The question here is at which biaxial strain in the (001) plane the mean nearest-neighbour distance of YSc4N5 (Immm) reaches 2.2263 Å, within 0.0020 Å, and calculations with PET-OMAD-S+D3(BJ) in UPET are used to answer it. Only the settings -1.6, -0.8, 0, +0.8 and +1.6 % are open to calculation, which means that the value in question has to be located within this fixed set.

At 0 %, the starting point, the result is 2.2171 Å. It is known that stretching a crystal usually moves its atoms apart. With the current value too low, this fixes the side on which the search must continue, and the run with +1.6 % returned 2.2344 Å.

Drawing a straight line through the last two points, one expects the target near +0.85 %. The run at +0.8 %, the nearest setting to this, yields 2.2259 Å. This meets the target 2.2263 Å within the tolerance, which concludes the search after three runs.